**Films that contain manganese: selection by work function**

This report covers a search among 11 films that contain manganese for a work function of 4.79 eV within 0.04 eV. Each candidate is calculated separately with PBE in Quantum ESPRESSO. Table of mean nearest-neighbour distances for all candidates, taken from earlier calculations:

| candidate | crystal structure | film | mean nearest-neighbour distance (Å) |
|---|---|---|---|
| ZrMnInAu(110) | P4mm | 9.8 Å | 2.7647 |
| MnNi(110) | CsCl type | 10.3 Å | 2.4835 |
| MnZnTe2(10-10) | P-3m1 | 7.1 Å | 2.7763 |
| MnIrSi(010) | Pnma | 7.7 Å | 2.4377 |
| MnPtSb(110) | half-Heusler | 8.8 Å | 2.6258 |
| MnMo(100) | Cmmm | 10.9 Å | 2.5451 |
| MnFeNiPd(100) | Ama2 | 6.5 Å | 2.5230 |
| MnO2(001) | rutile | 5.8 Å | 1.7851 |
| MnAlGe(100) | P4/nmm | 3.9 Å | 2.5551 |
| MnFeCo2(010) | Immm | 8.1 Å | 2.4239 |
| MnP(001) | Pnma | 5.9 Å | 2.2776 |

Guiding rule, from earlier results for films that contain manganese: the mean nearest-neighbour distance and the work function mostly move in opposite directions, so a larger mean nearest-neighbour distance points to a smaller work function.

MnP(001) is calculated first and gives 5.05 eV. Above target. The next candidate, MnFeCo2(010), has a larger mean nearest-neighbour distance of 2.4239 Å and returns 4.78 eV. The search ends here with this crystal. Total: two runs.